The candidates are 12 crystals that contain carbon. The goal is a maximum zone-centre phonon frequency without LO shift of 572.3 cm⁻¹, within 70.0 cm⁻¹. We calculate the maximum zone-centre phonon frequency without LO shift of one candidate after another, with rev-vdW-DF2 in VASP.

Each candidate's mean atomic mass is known in advance. It is given below.

```
candidate  structure  mean atomic mass (u)
ZrC        rock salt                  51.6
Nb2C       CdI2 type                  65.9
SiGe2C         P-6m2                  46.3
GePbC2         P-6m2                  76.0
AlCo3C         Pm-3m                  43.2
SiSnC2         P-6m2                  42.7
Cu2C2SN2O         Pm                  28.4
SnPbCS          P3m1                  92.5
GePbCO          P3m1                  77.0
Li2C2SN2O         Pm                  14.2
WC         rock salt                  97.9
PtSiSnC          R3m                  88.5
```

Among crystals that contain carbon, earlier results link mean atomic mass and maximum zone-centre phonon frequency without LO shift. A higher mean atomic mass mostly means a lower maximum zone-centre phonon frequency without LO shift. We pick candidates on that basis. The calculation for GePbC2 comes first. It gives a maximum zone-centre phonon frequency without LO shift of 760.7 cm⁻¹. That is too high. So a crystal with a higher mean atomic mass is next: PtSiSnC, with 88.5 u. It gives 754.1 cm⁻¹. Above the target. The next candidate, WC, has a higher mean atomic mass of 97.9 u. It gives 406.2 cm⁻¹. A straight line through the last two results puts the target at a mean atomic mass of about 93.4 u. Of those left, SnPbCS comes nearest, with 92.5 u. It gives 582.7 cm⁻¹. So this is the crystal we wanted. It meets 572.3 cm⁻¹.